The uniaxial stress of SiO2 (C222_1) is to be brought to 0.65 GPa, with a tolerance of 0.10 GPa, by varying the strain along [100] under uniaxial stress. All values are obtained from PET-OMat-S calculations in UPET. Calculations can be carried out at the following settings only: -2, -1, +1 and +2 %.

A first run is made at −2 %, and a value of −1.16 GPa is obtained.

The next setting is fixed by the observation that more stretching needs more tensile stress. As the present value is too low, the run is made at +1 %. It gives 0.66 GPa.

The result agrees with the target within the tolerance, so the search is stopped after two runs.